Among 11 crystals of three elements, I looked for one with an effective hole mass of 1.0 mₑ (within 0.1 mₑ), calculating candidates one by one with PBEsol+D3(BJ) in GPAW. Before these calculations, the structures were relaxed with a different method, PBE+D3(BJ).

For each candidate, the band gap from earlier calculations is as follows.

```
candidate  structure  band gap (eV)
CdHg3I8        P-42m          1.164
Au2IBr        I4_1md          1.909
Sn2SeS3           Cm          0.883
Sn4Se3S5        P3m1          0.504
Bi2SeS2           Pm          0.448
Ga4Se3S           Pm          0.854
SbAsI6            R3          1.835
In2SeS         P-6m2          0.404
In2SeS        P6_3mc          0.470
Ga3Se2S           Cm          0.948
In3Se2S           Cm          0.341
```

Earlier results for crystals of three elements show that those with a larger band gap mostly also have a larger effective hole mass, and this is used to guide the choice of candidates. Starting with Ga4Se3S, the result is 0.2 mₑ. Since the result is below the target, I chose a crystal with a larger band gap, namely Au2IBr (1.909 eV), which gave 1.0 mₑ. The result agrees with 1.0 mₑ, which identifies this crystal as the one sought.